Crystals that contain magnesium screened for a target minimum direct gap

We seek, among 11 crystals that contain magnesium, a crystal with a minimum direct gap of 3.9 eV. A deviation of 0.2 eV is accepted. Each candidate is calculated separately with HSE06, using the unnamed plane-wave code. A prior relaxation with r2SCAN provided the crystal structures. Each candidate is listed with its mean atomic mass, which is known beforehand.

```json
[
  {"candidate": "MgCdSi2P4 (I-4)", "mean atomic mass (u)": 40},
  {"candidate": "Mg3Si2GeP6 (C2)", "mean atomic mass (u)": 32},
  {"candidate": "MgPbAsP (I2_12_12_1)", "mean atomic mass (u)": 84},
  {"candidate": "MgAl2O4 (spinel)", "mean atomic mass (u)": 20},
  {"candidate": "Ca2MgS3 (Cc)", "mean atomic mass (u)": 33},
  {"candidate": "MgCd4Te3Se2 (R3m)", "mean atomic mass (u)": 101},
  {"candidate": "MgSiO3 (Imm2)", "mean atomic mass (u)": 20},
  {"candidate": "La2MgHfO6 (R-3)", "mean atomic mass (u)": 58},
  {"candidate": "MgTe (NiAs type)", "mean atomic mass (u)": 76},
  {"candidate": "MgSc2GeO6 (P2_1/c)", "mean atomic mass (u)": 28},
  {"candidate": "Mg2SiSnO6 (R3)", "mean atomic mass (u)": 29}
]
```

For crystals that contain magnesium, earlier results indicate that the mean atomic mass and the minimum direct gap tend to move in opposite directions. This informs which candidate to try. The first candidate is MgSiO3. Its minimum direct gap comes out as 6.6 eV. Too high. We move to a higher mean atomic mass and select La2MgHfO6, with 58 u. There the value is 6.3 eV. The result lies above the target. We therefore turn to a crystal with a higher mean atomic mass: MgPbAsP, at 84 u. Its value is 0.8 eV. Drawing a straight line through the last two points, we expect the target at a mean atomic mass of roughly 69 u. We take MgTe (76 u), the nearest remaining. The result is 2.7 eV. The search ends here without a match. The results so far, together with the rule that guided the search, place the wanted crystal at a mean atomic mass between 58 u and 76 u. None of the untried candidates lies in that range. The closest result was that of MgTe, at 2.7 eV.